The task is to find, among 13 crystals that contain tungsten, one whose volume per atom is 21.225 Å³ within 0.200 Å³. The volume per atom comes from PBE+D3(BJ) calculations in VASP, run for one candidate at a time. The following list gives the mean atomic mass of each candidate, known in advance.

| candidate | structure | mean atomic mass (u) |
|---|---|---|
| VW2MoS8 | Pmm2 | 64.25 |
| TiWSe2S2 | P3m1 | 75.63 |
| V3WTeSe7 | P3m1 | 84.76 |
| Nb3WTeSe7 | P3m1 | 95.25 |
| Ti2W2Se7S | Pm | 87.36 |
| TaWSeS3 | C2/m | 89.99 |
| WMoTeSe3 | Pmn2_1 | 107.38 |
| WMo2S6 | Cm | 63.12 |
| VWSe2S2 | P-6m2 | 76.14 |
| NbWI2N2 | Cm | 93.09 |
| WMoTeSe2S | Pm | 99.57 |
| NbW3Te2Se6 | P3m1 | 114.45 |
| NbWMo2Se8 | P-6m2 | 91.70 |

Earlier results for crystals that contain tungsten show that those with a higher mean atomic mass mostly have a larger volume per atom. That guides the choice of the next candidate.

First up is WMoTeSe3. Its volume per atom comes out at 20.935 Å³. Too low. The next candidate is NbW3Te2Se6, whose mean atomic mass is higher at 114.45 u, and it gives 21.226 Å³. That result is within the tolerance of the target, so this is the crystal the search was after.